At which biaxial strain in the (11-20) plane does TaNbC (P-3m1) have a strain normal to the plane of 0.6 %, within 0.1 %? To find out, we run PBE calculations in the unnamed plane-wave code at several settings. Here the available settings are -1.5, -0.75, +0.75 and +1.5 %, and results exist for no others.

Starting at +0.75 %, the result is −0.5 %.

The result up to now is too low. It is known that a crystal that is stretched in a plane usually gets thinner across it, so the setting should be changed in that sense, and we therefore try −1.5 %, obtaining 1.0 %.

On a straight line through the last two points, the target lies at about −0.90 %. The closest setting we can use is −0.75 %, and there the result is 0.6 %.

With this result inside the tolerance, the search is finished.

In order of execution, the runs just described are summarised below.

| strain (%) | normal strain (%) |
|---|---|
| 0.75 | −0.5 |
| −1.5 | 1.0 |
| −0.75 | 0.6 |